# Finding the right strain along [0001] under uniaxial stress for the reflectance at 589 nm of Bi2TeSe2 (R-3m)

The aim was a reflectance at 589 nm of 67.7 % for Bi2TeSe2 (R-3m), within 0.2 %, by adjusting the strain along [0001] under uniaxial stress. All runs were rev-vdW-DF2 calculations in VASP. The set-up only allows runs at 0, +1.2, +2.4 and +3.6 %, so I can't check any intermediate values.

At +2.4 %, the starting point, the result was 65.7 %.

Since the result is below the target and one run says nothing about the direction, I ran a second calculation at +1.2 %, which came to 66.8 %.

Going by a straight line through the two most recent runs, the target should lie near +0.2 %. I used the nearest available setting, 0 %, which gave 67.8 %.

That falls within the tolerance, so no further runs were needed.